## Picking a crystal by formation energy from among crystals of three elements

Among 11 crystals of three elements, we are looking for one with a formation energy of -1.9746 eV/atom, within 0.1000 eV/atom. We compute the formation energy for one crystal after another, using PBEsol in ABINIT. Here is the volume per atom for each candidate, known from earlier calculations:

| candidate | structure | volume per atom (Å³) |
|---|---|---|
| CdTiO3 | R-3 | 11.716 |
| LiGaO2 | Pna2_1 | 10.753 |
| NaLi7F8 | Fm-3m | 8.616 |
| Ti3NbN4 | Pmmm | 9.625 |
| Hf3TaN4 | P4/mmm | 11.130 |
| Sc2AlN3 | I4/mmm | 10.333 |
| YH2F | P4/mmm | 19.312 |
| Al2CuRh | Heusler | 13.086 |
| CuAg2Sn | Heusler | 17.017 |
| AlAsO4 | P3_221 | 13.859 |
| WMoC2 | P3m1 | 12.339 |

We can use a trend from earlier results: among crystals of three elements, the volume per atom and the formation energy mostly rise together. So when the formation energy should be higher, we pick a candidate whose volume per atom is larger. The first candidate is NaLi7F8, which gives -2.9355 eV/atom. With the value below the target, Hf3TaN4 is tried next for its larger volume per atom of 11.130 Å³. The result is -1.7300 eV/atom. The linear estimate from the last two results is a volume per atom of about 10.620 Å³. We take LiGaO2 (10.753 Å³), the closest one left, and get -2.0735 eV/atom. So this crystal is the one we wanted, and we are done.